This example shows how to search for the biaxial strain in the (001) plane that brings the minimum direct gap of BaZnSeO (Pm) to 1.73 eV, within 0.02 eV. Each run is an HSE03 calculation in the unnamed plane-wave code. These calculations start from crystal structures that had been relaxed with another method, namely PBE. We are limited to a fixed set of settings here, namely -3, -1.5, 0, +1.5 and +3 %, so no other values can be chosen.

The first run, at +1.5 %, gives 1.82 eV. The value is too high, but with only one run we do not yet know which direction to take. A second run at +3 % gives 1.90 eV. Fitting a straight line to the last two runs puts the target at about -0.2 %. Running at the nearest available setting, 0 %, we obtain 1.74 eV. That falls within the tolerance, and the search is complete.